Calculations with PET-OMAD-S in UPET are performed on one candidate at a time to find which of 10 crystals of three elements has a maximum zone-centre phonon frequency without LO shift of 373 cm⁻¹, within 30 cm⁻¹.

As a starting point, the volume per atom of each candidate, as determined in earlier calculations, is shown below.

```
candidate,structure,volume per atom (Å³)
AlMoN2,R-3m,8.971
Ca2AgGe,Amm2,24.855
ZrSi7C8,P3m1,11.026
Mg3VN3,Cmcm,11.754
AlAg6Sb,Pmm2,17.442
PtIrSi,half-Heusler,14.741
TaNbMo2,Cmmm,16.335
LuNbO4,P-4m2,11.120
Ga3Sb2P,Imm2,25.318
AlIn4Sb5,I-4m2,33.421
```

Earlier results indicate that, within crystals of three elements, the maximum zone-centre phonon frequency without LO shift mostly falls as the volume per atom rises: those with a larger volume per atom have a lower maximum zone-centre phonon frequency without LO shift. The search was directed on this basis.

The first candidate is Mg3VN3, for which a maximum zone-centre phonon frequency without LO shift of 841 cm⁻¹ is obtained. The value is too high, and Ga3Sb2P, having a larger volume per atom of 25.318 Å³, is therefore examined. It gives 340 cm⁻¹. A straight-line estimate through the latest two results gives a volume per atom of about 24.425 Å³. Of the candidates not yet calculated, Ca2AgGe lies nearest, at 24.855 Å³, and yields 198 cm⁻¹. For Ca2AgGe, the result departs from the target rather than approaching it, which shows that the volume per atom does not fully determine the outcome. The search proceeds. To raise the result, a crystal with a smaller volume per atom is selected: AlAg6Sb (17.442 Å³). Its calculation yields 215 cm⁻¹. The result lies below the target. Accordingly, PtIrSi, whose volume per atom of 14.741 Å³ is smaller, is calculated next and gives 368 cm⁻¹. This crystal meets the target within the tolerance and is thus the one being looked for.